The task was to find which of 13 crystals that contain yttrium has a band gap of 1.71 eV, within 0.20 eV. The band gap was calculated for one candidate at a time with PBEsol in FLEUR. The structures were not relaxed in these runs. They had been relaxed earlier with r2SCAN. For all candidates, the mean atomic mass was available beforehand, as listed below.

```
candidate  structure  mean atomic mass (u)
NaLiY2S4          Cm                  42.0
YAlInN3         Imm2                  45.5
SrYPb6         Fm-3m                 177.5
Y2AlInN4        P3m1                  47.0
Cs2NaYCl6      Fm-3m                  59.0
LaYN2         P4/mmm                  64.0
LaYAl2O6          R3                  37.8
YNbO4           Cmmm                  41.0
YCd        CsCl type                 100.7
KYS2            R-3m                  48.0
YAu2          I4/mmm                 160.9
YSc2InN4        P4mm                  43.7
Ba2YNbO6       Fm-3m                  55.2
```

For crystals that contain yttrium, earlier results indicated that the band gap was mostly smaller where the mean atomic mass was higher. The search made use of this.

The search started with LaYAl2O6, which gave 3.93 eV. To bring the value down, a higher mean atomic mass was needed. YCd, at 100.7 u, was calculated and returned 0.00 eV. A straight-line estimate through the two latest results pointed to a mean atomic mass near 73.3 u. Among the candidates left, LaYN2 (64.0 u) was closest. Its result was 0.00 eV. Since the value fell short of the target, YNbO4 was chosen for its lower mean atomic mass of 41.0 u. The result was 2.29 eV. By linear estimate, the target corresponded to a mean atomic mass of about 46.8 u. Y2AlInN4 was the closest remaining match at 47.0 u and gave 1.11 eV. To bring the value up, a lower mean atomic mass was needed. NaLiY2S4, at 42.0 u, was calculated and returned 1.64 eV. This crystal satisfied the criterion, and the search was closed.